Calculations with PBEsol in GPAW 26.7.0 were used to find the biaxial strain in the (0001) plane that brought the volume per atom of Na6BiP (P-6m2) to 28.0 Å³, within 0.1 Å³. Runs were possible only at 0, +0.75, +1.5 and +2.25 %.

Run 1 was made at 0 % and gave 26.8 Å³. The value so far was too low. Since stretching a crystal usually gives it more volume, the next run used +1.5 %, on the side this pointed to, and gave 27.6 Å³.

From a straight line through the last two points, the target lay at about +2.25 %. At +2.25 %, the nearest available setting, the result was 28.0 Å³. The result lay within the tolerance, so the search stopped there.